Finding the pressure that gives Ti2AlMoC2 (P6_3mc) a target density

For Ti2AlMoC2 (P6_3mc) we ask which pressure gives a density of 5.51 g/cm³ within 0.01 g/cm³. The answer comes from a series of RPBE calculations carried out in VASP. The available settings are 0, 2.5, 5 and 7.5 GPa, and no others can be used for a run.

The starting run at 0 GPa comes out at 5.29 g/cm³. The value so far is too low. Since pressure raises the density, the next run uses 5 GPa, which gives 5.44 g/cm³. A straight line through the last two runs reaches the target at about 7.3 GPa. The nearest setting available is 7.5 GPa, and it gives 5.51 g/cm³. This is close enough to 5.51 g/cm³, so the search is complete after three runs.